Exercise: at which biaxial strain in the (0001) plane does the mean nearest-neighbour distance of Zr3CN2 (P-3m1) reach 2.294 Å, within 0.002 Å? Calculations with SevenNet-0 in SevenNet answer this. Runs are possible only at -2, -1, 0, +1 and +2 %.

A first run at 0 % yields 2.311 Å.

Because stretching a crystal usually moves its atoms apart, a result that is too high calls for -2 % next. It gives 2.295 Å.

Close enough to 2.294 Å, within the tolerance. Done.